At which biaxial strain in the (100) plane does the volume per atom of YB3O6 (Ibam) reach 9.64 Å³, within 0.03 Å³? This is answered by calculations with r2SCAN in the unnamed code. We can perform runs at -2.4, -1.2, 0, +1.2 and +2.4 %, but at no other settings.

Run 1 is made at 0 %. It gives 9.79 Å³.

The present result is too high, and stretching a crystal usually gives it more volume. This points to −1.2 % as the next setting. There the value comes out at 9.64 Å³. The deviation from the target is now within the tolerance. The search therefore ends after two runs.